Among 11 crystals that contain cadmium, which one has a Young's modulus of 219.5 GPa, within 3.0 GPa? Calculations with r2SCAN+rVV10 in the unnamed plane-wave code check one candidate at a time.

Earlier calculations give the mean nearest-neighbour distance of each candidate. The table lists them.

```
candidate      structure  mean nearest-neighbour distance (Å)
MgZnCd2O4           Amm2                               2.0090
CdI2                R-3m                               2.9950
Al2CdS4           spinel                               2.4366
CdI2           CdI2 type                               2.9951
Cd2SeS            P4/mmm                               2.7704
CdI2                P3m1                               2.9950
MgZn3Cd2Se3S3       P31m                               2.4365
Cd2TeSe             P3m1                               2.6892
Be3CdO4            I-42m                               1.7318
Cd2AsI              P3m1                               2.6665
CrAlCdS4            Imma                               2.4280
```

We choose by mean nearest-neighbour distance. For crystals that contain cadmium, a larger mean nearest-neighbour distance has mostly gone with a lower Young's modulus.

CdI2 (R-3m) is calculated first. Its Young's modulus is 24.3 GPa. That is too low. So a crystal with a smaller mean nearest-neighbour distance is next: Be3CdO4, with 1.7318 Å. It gives 217.6 GPa. This crystal matches the target. The search ends.